### Target minimum direct gap for SnSeS (P3m1): search over biaxial strain in the (0001) plane

The biaxial strain in the (0001) plane is sought at which SnSeS (P3m1) has a minimum direct gap of 1.99 eV, to within 0.02 eV. The minimum direct gap is calculated with G0W0@PBE using ABINIT 10.8.3. All structures were relaxed with PBE+D3(BJ) before these calculations. Calculations are available only at the following settings: -2.4, -1.2, 0, +1.2 and +2.4 %.

The first run, at 0 %, gives 1.90 eV. The value is too low. One run does not indicate the direction, so a second run follows at +2.4 %, giving 1.23 eV. The direction of the last step was wrong. Reversing it, the next run at −2.4 % gives 2.04 eV. Since the results at −2.4 % and 0 % bracket the target, a run is made at −1.2 %, which lies between them. It gives 1.98 eV. This lies within the tolerance of the target value, and the search ends here.